For Bi3SbTe6 (single layer), the biaxial strain in its plane is varied until the mean nearest-neighbour distance equals 3.069 Å within 0.001 Å. Each run uses PBEsol in VASP. Only the settings 0, +0.8, +1.6 and +3.2 % are accessible to the calculations.

The search starts at 0 %, which gives 3.043 Å. +1.6 % is chosen next because the value so far is too low and stretching a crystal usually moves its atoms apart. It gives 3.056 Å.

By a linear estimate through the last two points, the target lies at about +3.20 %. The next run uses +3.2 % and yields 3.070 Å. This is within the tolerance of the target, and the search stops after three runs.